### Density of CdPbS2 (P3m1) as a function of pressure

At which pressure does the density of CdPbS2 (P3m1) reach 5.36 g/cm³, within 0.03 g/cm³? Calculations with SevenNet-l3i5 in SevenNet answer this question. Runs are restricted to 0, 1.5, 3 and 4.5 GPa, and no intermediate settings can be computed.

The first run, at 0 GPa, gives 5.16 g/cm³. Because pressure raises the density, a value that is too low calls for a move toward 1.5 GPa. The run there gives 5.36 g/cm³. With this, the search is complete after two runs.